**Data on LiGa2Ir (Heusler): density versus pressure**

Calculations with PBEsol in VASP were used to determine at which pressure the density of LiGa2Ir (Heusler) comes to 10.845 g/cm³, within 0.040 g/cm³. Runs are available at 0, 3, 6, 9 and 12 GPa and at no other settings, which means the setting in question can only be one of these.

Starting at 0 GPa, the calculation gives 10.329 g/cm³.

It is known that pressure raises the density. With the current value too low, this pointed the search toward 3 GPa, and the run there gave 10.538 g/cm³.

From a straight line through the last two runs, the target should be reached at about 7.4 GPa. The next run is therefore made at 6 GPa, the nearest setting available, and gives 10.738 g/cm³.

Drawing a straight line through the two most recent points puts the target at roughly 7.6 GPa, and the run at 9 GPa, the nearest available setting, yields 10.926 g/cm³.

The settings 6 GPa and 9 GPa sit next to each other and their results enclose 10.845 g/cm³, but both fall outside the tolerance. Of the two, 9 GPa comes closest, at 10.926 g/cm³. A straight line drawn between the results meets the target at roughly 7.7 GPa.